## Target density for Sn3N4 (P6_3/m): search over strain along [0001] under uniaxial stress

The search looks for the strain along [0001] under uniaxial stress that brings the density of Sn3N4 (P6_3/m) to 5.986 g/cm³ within 0.006 g/cm³, using PBEsol calculations in VASP. Calculations can be run at -4.5, -3, -1.5 and 0 % and at no other settings.

At 0 %, the first calculation gives 5.899 g/cm³.

So far the value is too low. Given that stretching a crystal usually lowers its density, -3 % is run next and produces 5.983 g/cm³.

This meets the target 5.986 g/cm³ within the tolerance. The search ends here, after two runs.